Finding the pressure that gives Pb6Se5S (C2/m) the wanted band gap

We seek the pressure at which Pb6Se5S (C2/m) attains a band gap of 1.01 eV to within 0.02 eV, determining it through GLLB-SC calculations in GPAW. Before these calculations, all structures were relaxed using PBE. Only the settings 0, 1, 2 and 4 GPa are accessible to the calculations, which restricts the comparison to these points.

Starting at 0 GPa, one obtains 1.12 eV. A value that is too high at the very end of the range leaves only the settings on one side to be tried, and the search accordingly moved to 2 GPa, where the result was 0.92 eV. The last two results, joined by a straight line, point to a setting of about 1.1 GPa. The nearest one, 1 GPa, gives 1.02 eV. This lies within the tolerance, and the search ended there.

Taken together, these calculations are summarized below in the order in which they were made.

| pressure (GPa) | band gap (eV) |
|---|---|
| 0 | 1.12 |
| 2 | 0.92 |
| 1 | 1.02 |